For Ca (fcc), the pressure required for a Fermi velocity of 3.270 ×10⁵ m/s within 0.020 ×10⁵ m/s is located by successive PBEsol runs in ABINIT 10.8.3. Calculations are available only at the following settings: 0, 0.5, 1 and 2 GPa.

An initial run at 0 GPa gives 3.526 ×10⁵ m/s.
An extreme setting was tried first. Its result was too high, which leaves only the settings on one side of it. Of these, 0.5 GPa is run next and gives 3.398 ×10⁵ m/s.
Taking the last two results as linear gives about 1.00 GPa for the target. The nearest available setting is 1 GPa, with 3.277 ×10⁵ m/s.
This lies within the tolerance, and the search ends.